At which share of P replaced by As does the formation energy of SiP (single layer) come to -0.1263 eV/atom, within 0.0040 eV/atom? Calculations with PBE in GPAW 26.7.0 answer this. The set of permitted settings is 0, 33.3, 50, 83.3 and 100 %. Runs outside this set are not possible.

The search starts at 0 %, which gives -0.1691 eV/atom. Result of the first run, made at an extreme setting: too low. This leaves settings on one side only. 50 % is run next and gives -0.1249 eV/atom. This satisfies the tolerance, so no further runs are needed. Total: two runs. For reference, interpolating between runs gives about 48.4 % for exactly -0.1263 eV/atom.